Locating the biaxial strain in the (11-20) plane at which InFe2Rh3 (P-3m1) reaches a target strain normal to the plane

Using UPET with PET-OMat-S, we locate the biaxial strain in the (11-20) plane at which InFe2Rh3 (P-3m1) reaches a strain normal to the plane of 0.4 % to within 0.1 %. The available settings are limited to -1, -0.5, +0.5 and +1 %.

At -1 %, the first calculation yields 0.9 %. So far the result is too high. From physics, a crystal that is stretched in a plane usually gets thinner across it. This points to -0.5 %, and the run gives 0.4 %. This satisfies the tolerance, and the search concludes.